Which of these 11 crystals that contain sodium has a maximum zone-centre phonon frequency without LO shift of 889.4 cm⁻¹, within 30.0 cm⁻¹? We calculate the maximum zone-centre phonon frequency without LO shift one candidate at a time with PBEsol in Quantum ESPRESSO.

Earlier calculations already give the volume per atom of each candidate, listed below.

```
candidate     structure  volume per atom (Å³)
Na2LiSbO4         P-6m2                 13.05
NaSi2N3          Cmc2_1                 10.64
Na2O       antifluorite                 13.98
Na6S5O               P3                 21.48
NaTlO2             R-3m                 13.49
Na3SbS4           I-43m                 22.52
Na3SbTe4          I-43m                 30.70
NaPt2       cubic Laves                 17.38
Na2CaOF2         P4/mmm                 16.39
NaLiBr2          P4/mmm                 23.25
Na3NbO8           I-42m                 12.40
```

Earlier results for crystals that contain sodium show that those with a larger volume per atom mostly have a lower maximum zone-centre phonon frequency without LO shift. We use this to guide the choice. Our first calculation, for Na3SbS4, gives 365.4 cm⁻¹. That is too low, so we moved to a crystal with a smaller volume per atom: Na3NbO8, at 12.40 Å³. It gives 904.7 cm⁻¹. With that, we have found the crystal we wanted, and no further candidates need checking.